Target: a maximum zone-centre phonon frequency without LO shift of 321.09 cm⁻¹ within 10.00 cm⁻¹. Candidates: 14 crystals of the CsCl type. Calculations: WC, GPAW, one at a time.

Candidates and their known mean atomic mass:

```
candidate,mean atomic mass (u)
MgMn,39.62
GaAg,88.80
YCu,76.23
GaIr,130.97
TaPt,188.01
MgAg,66.09
LiMg,15.62
YHg,144.75
NbPt,143.99
CdAg,110.14
YZn,77.14
GaRu,85.40
MgIn,69.56
GaCo,64.33
```

The choice is guided by earlier results for crystals of the CsCl type, in which those with a higher mean atomic mass mostly have a lower maximum zone-centre phonon frequency without LO shift. Run 1, MgAg: 207.34 cm⁻¹. Below the target, so the choice moves to a lower mean atomic mass. LiMg (15.62 u) gives 320.29 cm⁻¹. This meets the target of 321.09 cm⁻¹, so the search ends with this crystal.